## Worked example: the pressure at which Zn3P2 (Pn-3m) reaches a given mean nearest-neighbour distance

We wish to know the pressure at which the mean nearest-neighbour distance of Zn3P2 (Pn-3m) comes to 2.4309 Å, give or take 0.0050 Å. Calculations with PBE, carried out in VASP, will settle the question. Only the settings 0, 4, 8 and 12 GPa can be computed. Intermediate values are not available.

A first calculation at 8 GPa yields 2.3989 Å. It is known that pressure usually brings the atoms closer together. With the present result too low, that points us towards 0 GPa, and the calculation there gives 2.4728 Å. The straight line through the last pair of points crosses the target at about 4.5 GPa, so the next run is at 4 GPa, the nearest setting. It yields 2.4317 Å. This lies within the tolerance, so we are finished after three runs.

Collecting the runs together in the order in which they were made gives the following table.

| pressure (GPa) | mean nearest-neighbour distance (Å) |
|---|---|
| 8 | 2.3989 |
| 0 | 2.4728 |
| 4 | 2.4317 |